We have 9 crystals of four elements and want the one whose elastic constant C44 is 38 GPa, give or take 4 GPa. Each candidate is calculated separately with PET-OMAD-S in UPET 0.3.1. The mean nearest-neighbour distance of every candidate is available from previous calculations, listed below.

\begin{tabular}{lrr}
\hline
candidate & structure & mean nearest-neighbour distance (Å) \\
\hline
Cu2AgAuSn2 & I4mm & 2.6769 \\
Ga2InSbAs2 & I-4m2 & 2.5396 \\
Al2BSb2As & P3m1 & 2.3637 \\
ZrNb3Al2C2 & P3m1 & 2.3570 \\
HfTa2Si3C6 & P3m1 & 1.9597 \\
MgGeAsP & R3m & 2.4176 \\
Ga2In4As3N3 & P3m1 & 2.2130 \\
Mg2PbPBr3 & P4/mmm & 2.8282 \\
Zr3Ta2Nb2N7 & R3m & 2.2064 \\
\hline
\end{tabular}

Earlier results for crystals of four elements show that those with a larger mean nearest-neighbour distance mostly have a lower elastic constant C44. That is a useful guide when choosing the next candidate.

1. The calculation for ZrNb3Al2C2, the first candidate, gives 117 GPa.
2. We are above the target, so I chose Cu2AgAuSn2, which has a larger mean nearest-neighbour distance (2.6769 Å). The calculation gives 11 GPa.
3. Drawing a straight line through the last two points, the target sits near a mean nearest-neighbour distance of 2.5954 Å. The closest remaining crystal is Ga2InSbAs2, at 2.5396 Å, which gives 38 GPa.

So this crystal is the one, found after three runs.